For KAgIBr (R3m), the pressure is to be found at which the volume per atom comes to 32.111 Å³, with a tolerance of 0.100 Å³. The runs are done with PBE in GPAW. The runs are restricted to 0, 0.5, 1 and 1.5 GPa.

At 1.5 GPa, a value of 31.520 Å³ is found in the first run. It is known that pressure lowers the volume per atom. With the current value too low, the search was therefore moved to 0.5 GPa, which gave 32.862 Å³. About 1.06 GPa is obtained as a linear estimate from the last two runs. 1 GPa is the nearest setting available, and 32.145 Å³ is found there. Since the tolerance is satisfied, the search stops at this point, after three runs.